# Determination of the strain along [0001] under uniaxial stress that yields a prescribed minimum direct gap in ZnHgSeS (R3m)

The aim is a minimum direct gap of 1.141 eV for ZnHgSeS (R3m), with a tolerance of 0.005 eV. The required strain along [0001] under uniaxial stress is located by a series of HSE06@PBE calculations in GPAW 26.7.0. Prior to these calculations, the structures were relaxed with PBEsol. The settings considered here are restricted to -1, 0, +1 and +2 %.

A first calculation at 0 % gives 1.207 eV.

Since the value is too high and the direction of change is not yet known, a second calculation is carried out at +1 %, yielding 1.176 eV.

From a straight line through the two most recent results, the target is expected at about +2.1 %. The run is made at +2 %, the nearest available setting, and gives 1.138 eV.

The target is thus reached within the tolerance, and the search was completed after three runs.